Search over strain along [001] under uniaxial stress for a target uniaxial stress of Al3SbAs2 (I-4m2)

The question addressed was at what strain along [001] under uniaxial stress the uniaxial stress of Al3SbAs2 (I-4m2) would be -0.4 GPa, with a tolerance of 0.1 GPa. It was answered by a series of AM05 calculations in VASP. No settings other than -1.5, -0.75, +0.75 and +1.5 % could be used for the runs.

The first run, at -1.5 %, gave -0.9 GPa. The current value was too low, and because more stretching needs more tensile stress, the search turned to the side this implied. At -0.75 % the result was -0.5 GPa. This met the target of -0.4 GPa within the tolerance, and no further runs were made.